Finding the share of K replaced by Rb that gives KF (rock salt) a target Young's modulus

The task is to find the share of K replaced by Rb at which KF (rock salt) has a Young's modulus of 40.76 GPa, to within 0.50 GPa. The calculations use PBEsol in Quantum ESPRESSO. We can only run the calculation at the following settings: 0, 25, 50, 75 and 100 %.

The first run, at 100 %, gives 37.17 GPa.

The first run used a setting at one end of the range, and its value came out too low. That leaves only settings on one side, so the next run uses 75 %, which gives 39.04 GPa.

From the last two runs, a straight line suggests 52 %. We take the nearest available setting, 50 %, and obtain 41.06 GPa.

With this, we are within the tolerance of the target, and no further runs are needed.